Out of 11 point defects in crystals that contain nitrogen, we want the one with a change in volume per atom of 4.3 %, give or take 0.4 %. Each candidate gets its own rev-vdW-DF2 run in CP2K.

Each candidate has a known distance to the site's neighbours from earlier calculations. They are listed below.

```
candidate	crystal structure	defect	mean distance to neighbours (Å)
HfTi3N2	Amm2	16.7% Sn	2.47
HfTi2N3	Immm	16.7% P	2.42
Al2PN	R3m	Si-doped, cell of 28 atoms	2.39
HfTi4CN4	R3m	8.33% Se	2.47
NbWCN	P3m1	25% Ta	2.23
Al2Ga4PN5	P3m1	5% O	2.03
YSc2AlN4	C2/m	12.5% Zr, +1% biaxial strain in the (100) plane	2.27
HfN	rock salt	12.5% Cd	2.35
TaNb3N4	P-6m2	W-doped, cell of 32 atoms	2.19
Sc2GaN3	P-3m1	Zr-doped, cell of 24 atoms	2.23
Ta3NbN4	Cmm2	25% S	2.36
```

Earlier results on point defects in crystals that contain nitrogen tell us something. Distances to the site's neighbours and changes in volume per atom mostly rise together there. A larger distance to the site's neighbours points to a larger change in volume per atom. That guides the search.

For YSc2AlN4 with 12.5% Zr, the change in volume per atom is 0.2 %. That's our starting point. Below target. Next is Si-doped Al2PN, whose distance to the site's neighbours is larger, at 2.39 Å. We get 4.4 %. Good. This is the crystal we wanted.